At which shear strain between [110] and [001] does the minimum direct gap of GaP (zinc blende) reach 1.633 eV, within 0.010 eV? This is determined here through PBE+D3(BJ) calculations in SIESTA 5.4.2. The admissible settings are limited to 0, +1.5, +3 and +4.5 %.

At +3 %, the initial calculation yields 1.734 eV.

This is too high. As a single run does not show which direction to take, a second run is made at +4.5 %. It gives 1.628 eV.

The search is complete after two runs: +4.5 % gives 1.628 eV, meeting the target.

An interpolation between the runs places the exact value of 1.633 eV at approximately +4.43 %.